For Ge3SnO8 (C2/m), the strain along [100] under uniaxial stress that brings the density to 6.404 g/cm³ within 0.005 g/cm³ was sought through calculations with rigid-ion Morse in LAMMPS. Only the values -2, -1, 0, +1 and +2 % can be sampled in the calculations.

The calculation at -1 %, the first of the series, gave 6.456 g/cm³.

Because stretching a crystal usually lowers its density, a value that is too high indicates on which side the next setting should lie. Accordingly, 0 % was tried, with a result of 6.430 g/cm³.

A linear estimate from the last two runs places the target near +1.0 %. The run was made at +1 %, the closest setting available, and gave 6.403 g/cm³.

As this falls within the tolerance, no further settings were examined.

The runs described above are listed in the following table in the order in which they were performed.

```
strain (%)  density (g/cm³)
-1                    6.456
0                     6.430
1                     6.403
```